Which strain along [001] under uniaxial stress gives ZrHf3O8 (Amm2) a mean nearest-neighbour distance of 2.0568 Å, within 0.0004 Å, is determined here by calculations with PET-OMAD-S in UPET. Runs could be performed at -1, -0.5, 0, +0.5 and +1 % and at no other settings.

At 0 %, the first run yields 2.0550 Å. A second run at +0.5 % is needed, because the value is too low and one run does not reveal which way to move. It gives 2.0529 Å. On a straight line through the two latest results, the target falls at about −0.43 %, and the run at −0.5 %, the nearest available setting, gives 2.0569 Å. The result falls within the tolerance, which concluded the search.